Calculations with HSE06@PBE, performed in GPAW, are used to locate the pressure at which Zn4TeS3 (Cm) has a band gap of 1.78 eV, within 0.02 eV. The atomic positions and cell shapes come from a prior relaxation at the PBE level. Calculations are available only at the following settings: 0, 2, 4, 6 and 8 GPa.

The first run, at 0 GPa, gives 1.69 eV. Since the first run already used an extreme setting and its result came out too low, there was no choice about the direction of the next step. That step was 4 GPa, with a result of 1.87 eV. The two latest results, joined by a straight line, suggest about 2.0 GPa. At 2 GPa, the closest available value, the calculation gives 1.78 eV. That is close enough to the target of 1.78 eV, so the search stops after three runs.

Taken together, the runs described above are set out in the table that follows, in chronological order.

\begin{tabular}{lr}
\hline
pressure (GPa) & band gap (eV) \\
\hline
0 & 1.69 \\
4 & 1.87 \\
2 & 1.78 \\
\hline
\end{tabular}